### Finding the biaxial strain in the (0001) plane that gives TaMn2 (P6_3/mmc) a chosen density of states near the Fermi level

For TaMn2 (P6_3/mmc), the task is to find the biaxial strain in the (0001) plane at which the density of states near the Fermi level equals 1.44 states/eV per atom to within 0.01 states/eV per atom. The runs below are PBEsol calculations done in VASP. The runs can only be made at the following settings: -1.6, -0.8, 0, +0.8 and +1.6 %.

We start at 0 %. This gives 1.42 states/eV per atom.

This is too low, and a single run does not show which way to go. So a second run is made at -1.6 %. It gives 1.38 states/eV per atom.

From the last two runs, a linear estimate gives about +0.80 %. The run at +0.8 %, the nearest setting available, yields 1.44 states/eV per atom.

This is within the tolerance, so the search ends after three runs.